Here we want to know what biaxial strain in the (001) plane brings the volume per atom of Ba2NbFeO6 (P4/mmm) to 13.28 Å³, within a tolerance of 0.02 Å³. Each step is a calculation with PBEsol using VASP 6.6.1. Keep in mind that runs can only be done at the following settings: 0, +0.8, +1.6 and +2.4 %.

To begin, a run at 0 % yields 13.18 Å³. So far the value is too low. Since stretching a crystal usually gives it more volume, the next setting should lie on the side this points to, so we try +1.6 %. It gives 13.40 Å³. A straight line through the last two runs reaches the target at about +0.73 %. The nearest available setting is +0.8 %, which gives 13.29 Å³. Here the result matches the target of 13.28 Å³ within the tolerance, and the search ends.